This section reports on a search among 14 crystals that contain cobalt for one with a longitudinal speed of sound of 5.82 km/s, with a tolerance of 0.05 km/s. Each candidate is calculated in turn with MACE-MPA-0 in MACE. The known values of mean atomic mass for the candidates are collected in the table below.

| candidate | structure | mean atomic mass (u) |
|---|---|---|
| Mn3Co2IrGe6 | Cmmm | 75.89 |
| Al4CoCu | C2/m | 38.40 |
| Co3Cu | P-6m2 | 60.09 |
| Mn2Fe3Co3 | Pmmm | 56.78 |
| Ti2Co3Ir3 | R-3m | 106.15 |
| Co5CuAg6 | P3m1 | 83.79 |
| FeCo3Ni3Pt | P4mm | 75.48 |
| FeCo2Ni | P4/mmm | 58.10 |
| CoRh | Amm2 | 80.92 |
| Co2NiCu | P4/mmm | 60.03 |
| YCo3Ni2 | Cmmm | 63.85 |
| Co2PdIrSi8 | P4/mmm | 53.43 |
| CoRh | NiAs type | 80.92 |
| Ga2CoIr | P4/mmm | 97.65 |

Earlier results for crystals that contain cobalt show that those with a higher mean atomic mass mostly have a lower longitudinal speed of sound, and this guides the choice of candidates.

The first candidate is Mn3Co2IrGe6, whose longitudinal speed of sound comes out as 5.36 km/s. The result lies below the target. Accordingly, Co3Cu was selected, whose mean atomic mass of 60.09 u is lower. Its calculation yielded 5.57 km/s. The last two results, taken on a straight line, point to a mean atomic mass of approximately 41.28 u. This is best matched among the remaining crystals by Al4CoCu, with 38.40 u. The result was 6.14 km/s. From a linear estimate through the last two points, a mean atomic mass of about 50.58 u is expected to meet the target. Co2PdIrSi8, with 53.43 u, lies closest, and it gave 5.84 km/s. This identifies the crystal sought, and no further candidates need to be examined.